The question is at which share of Sn replaced by Ge the volume per atom of SnO2 (Pbcn) reaches 10.6 Å³, within 0.1 Å³. Calculations with PBEsol in VASP 6.6.1 answer it. Calculations can be performed at 0, 25, 50, 75 and 100 % and at no other setting.

The search starts at 0 %. The result is 12.0 Å³. The first run used a setting at one end of the range. Its result was too high. Only settings on one side now remain. The next run uses 50 %. It gives 10.6 Å³. The tolerance is met. The search concludes with two runs in total.